We are looking for a mean nearest-neighbour distance of 1.972 Å, within 0.030 Å, among 13 crystals that contain aluminium. The mean nearest-neighbour distance is calculated for one crystal at a time, with vdW-DF-C09 in SIESTA. The candidates and their known mean atomic mass are as follows.

```
candidate       structure  mean atomic mass (u)
AlGa3AsN3            P3m1                  44.1
Al2Cu              I4/mcm                  39.2
Al2O3                R-3c                  20.4
Al3B3Sb2N4             Cm                  34.4
AlGaIn2Te4           P3m1                 104.6
Al4Cu2AsPSe4         C222                  54.7
AlAs          zinc blende                  51.0
AlGa3SbN3            P3m1                  50.0
InAlN2               P3m1                  42.5
AlGa3PN3             P3m1                  38.6
Al2CuRu              Cmme                  54.6
Al4CoNi2Cu           Pmmm                  43.5
Zr2Al2O7             C2/m                  31.7
```

Among crystals that contain aluminium, a higher mean atomic mass has mostly gone with a larger mean nearest-neighbour distance in earlier results, which tells us where to look.

We start with Al2Cu, which gives 2.528 Å. Since the result exceeds the target, the next candidate has a lower mean atomic mass. This is Al2O3 (20.4 u), which gives 1.870 Å. From the last two results, a straight line points to a mean atomic mass of about 23.3 u. Among those left, Zr2Al2O7 is closest with 31.7 u. The calculation gives 1.834 Å. This time the rule of thumb failed: Zr2Al2O7 took us further from the target. The mean atomic mass alone does not decide the outcome. Being below the target, the result points to a higher mean atomic mass. For AlGa3PN3 (mean atomic mass 38.6 u), the calculation gave 1.996 Å. So this crystal is the one we were looking for.